## Crystals of space group P-4m2 that contain phosphorus: selection of a candidate by effective hole mass

The question addressed is which of 9 crystals of space group P-4m2 that contain phosphorus reaches an effective hole mass of 0.146 mₑ, within 0.008 mₑ. The effective hole mass is obtained candidate by candidate from PBE calculations in GPAW. Earlier calculations provide the minimum direct gap for every candidate, as given in the following table.

| candidate | minimum direct gap (eV) |
|---|---|
| AlInP2 | 1.58 |
| B2PN | 0.47 |
| GaBP2 | 0.75 |
| Al4AsP3 | 1.53 |
| AlBP2 | 0.77 |
| Ga2AsP | 0.75 |
| GaInP2 | 0.75 |
| AlIn5P6 | 0.76 |
| Al2Ga4Sb3P3 | 0.30 |

Since earlier results for crystals of space group P-4m2 that contain phosphorus show a larger effective hole mass mostly where the minimum direct gap is larger, the candidates are chosen with this in view.

1. The first calculation, for Ga2AsP, gives 0.116 mₑ.
2. The value is below the target. A larger minimum direct gap is therefore sought, and AlBP2 (0.77 eV) is calculated next, giving 0.320 mₑ.
3. Since the result is too high, the search moves to a smaller minimum direct gap. The candidate AlIn5P6, whose minimum direct gap is 0.76 eV, gives 0.152 mₑ.

This crystal therefore meets the target of 0.146 mₑ, and the search concludes after three runs.